Search among crystals of space group P-43m for a specified shear modulus

The aim is to find which of 12 crystals of space group P-43m has a shear modulus of 285 GPa, to within 7 GPa. The shear modulus is calculated for one candidate at a time with GFN1-xTB in tblite.

The candidates and their volume per atom, as obtained in earlier calculations, are tabulated below.

```
candidate  volume per atom (Å³)
Si3Ge4Sn                  24.07
Ag4Br3Cl                  30.64
Si3PbC4                   12.42
Ge7C                      21.26
Si5Sn3                    25.58
Ge7Sn                     25.18
SiC7                       6.96
CuAg3Br4                  29.64
Ge3C5                     10.36
Si3C5                      9.65
B4P3N                     10.34
Ti3SiC4                   11.60
```

Among crystals of space group P-43m, a larger volume per atom has mostly gone with a lower shear modulus in earlier results. This trend is used to choose which candidate to try.

The search starts with Si3PbC4, which gives 111 GPa.

With the value below the target, a candidate with a smaller volume per atom is needed, and SiC7 (6.96 Å³) gives 283 GPa.

With this the search is complete after two runs: this is the crystal required.